Calculations with PBEsol in VASP 6.6.1 are used to find the biaxial strain in the (001) plane at which the volume per atom of Zr3HfO8 (P-42m) is 11.4 Å³, within 0.1 Å³. Calculations can be carried out only at -1, 0, +1 and +2 %.

The initial run is made at +1 % and yields 11.2 Å³. The current value is too low. It is known that stretching a crystal usually gives it more volume. The search therefore moves to +2 %, which yields 11.4 Å³. This value meets the target of 11.4 Å³ within the tolerance, and no further run is needed.